We seek the biaxial strain in the (010) plane at which CoPtSi2 (P2_1) has a volume per atom of 12.63 Å³, to within 0.01 Å³, and determine it with PBEsol calculations in VASP. Calculations are available only at the following settings: 0, +0.75, +1.5 and +2.25 %.

We begin at +0.75 % and obtain 12.50 Å³. The value so far is too low. Since stretching a crystal usually gives it more volume, the next setting lies on the side that corrects this, and it is +1.5 %. It gives 12.56 Å³. A straight line through the last two runs reaches the target at about +2.37 %. The nearest setting available is +2.25 %, which gives 12.63 Å³. With this result inside the tolerance, the search is complete. It took three runs.

The table below lists every run described above, in the order in which it was made.

```
strain (%)  volume per atom (Å³)
0.75                       12.50
1.5                        12.56
2.25                       12.63
```